Finding the biaxial strain in the (0001) plane that sets the Fermi velocity of LiNiO2 (R-3m)

Here the biaxial strain in the (0001) plane is varied until the Fermi velocity of LiNiO2 (R-3m) lies within 0.005 ×10⁵ m/s of 1.561 ×10⁵ m/s. Every run uses PBE and the program GPAW 26.7.0. Before these calculations were made, each structure was relaxed using PBEsol. The settings at which a run can be made are 0, +1.2, +2.4 and +3.6 %, and none besides.

A first calculation at 0 % yields 1.638 ×10⁵ m/s.

The opening run, at an extreme setting, gave too high a value. That leaves settings on a single side. Next is +2.4 %, with a result of 1.561 ×10⁵ m/s.

We are within the tolerance, so the search is complete.